Task: find, among 9 crystals that contain aluminium, a crystal whose product of resistivity and mean free path is 24.252 ×10⁻¹⁶ Ω m² (tolerance 0.600 ×10⁻¹⁶ Ω m²). Method: r2SCAN, program: unnamed code, one candidate per run. The following table lists the volume per atom of each candidate, known from earlier calculations.

```
candidate,volume per atom (Å³)
TiAl4Cu (I4/mmm),18.5
Al3RhIr2 (P4/mmm),13.3
Al3RhRu2 (P4/mmm),13.2
Al3Cu2Rh (P4/mmm),13.0
AlCuPd2 (I4/mmm),13.6
Al3Ni2Rh (P4/mmm),12.3
Ti3Al2Mo (P-3m1),15.9
AlCuRu2 (Heusler),13.0
AlCuPt2 (I4/mmm),13.8
```

For crystals that contain aluminium, earlier results indicate that the product of resistivity and mean free path is mostly larger where the volume per atom is larger. The choice of candidates follows this trend.

First candidate: Al3RhRu2, with 8.147 ×10⁻¹⁶ Ω m².

To raise the result, Ti3Al2Mo is taken next, with a larger volume per atom of 15.9 Å³. It gives 44.059 ×10⁻¹⁶ Ω m².

A line through the last two points meets the target at a volume per atom of about 14.4 Å³. AlCuPt2, with 13.8 Å³, lies closest and yields 10.965 ×10⁻¹⁶ Ω m².

After three runs, the search stops here. The rule and the results so far place the volume per atom of the wanted crystal between 13.8 Å³ and 15.9 Å³. No untried candidate has a volume per atom in that range. The closest value came from AlCuPt2, with 10.965 ×10⁻¹⁶ Ω m².